# Setting the density of ZnAlAuO4 (R3m) by pressure

This search finds the pressure that gives ZnAlAuO4 (R3m) a density of 7.48 g/cm³, within 0.03 g/cm³. Each run is a PET-OMat-S calculation in UPET. No setting other than 0, 4, 8 and 16 GPa can be run.

The first run, at 16 GPa, gives 7.77 g/cm³. So far the result is too high. Because pressure raises the density, the search moves to 4 GPa. The result there is 7.32 g/cm³. The linear estimate from the last two runs is about 8.3 GPa. The closest setting available is 8 GPa, which gives 7.48 g/cm³. This matches the target within the tolerance. The search ends here, after three runs.